The goal is a mean nearest-neighbour distance of 2.829 Å for BaAl4 (I4/mmm), within 0.001 Å. The setting varied is the strain along [001] under uniaxial stress. Calculations use PBEsol in VASP. Only the settings -1.5, -0.75, 0, +0.75 and +1.5 % are available for runs.

Run one uses 0 %. It yields 2.836 Å. The current value is too high. It is known that stretching a crystal usually moves its atoms apart. The search therefore moves to -1.5 %, which gives 2.822 Å. Fitting a straight line to the last two runs gives an estimate of -0.75 %. The run is made at -0.75 %, the nearest available setting. The result is 2.829 Å. The result matches the target of 2.829 Å within the tolerance. No further runs are needed.